# Tuning the density of VAlAs2I2 (Amm2) by strain along [100] under uniaxial stress

Here we look for the strain along [100] under uniaxial stress at which the density of VAlAs2I2 (Amm2) equals 5.26 g/cm³, within 0.02 g/cm³, based on PBE+D3(BJ) calculations in VASP. Runs are available only at the following settings: -3, -1.5, 0, +1.5 and +3 %.

At +1.5 %, the starting point, the result is 5.23 g/cm³. The value so far is too low. Since stretching a crystal usually lowers its density, the next setting to try is 0 %, and it gives 5.31 g/cm³. Between 0 % and +1.5 % there is no available setting, and neither of them comes within the tolerance of the target. The target, 5.26 g/cm³, still lies between their two results. The closer of the pair is +1.5 %, at 5.23 g/cm³, and a straight-line estimate places the target at about +0.9 %.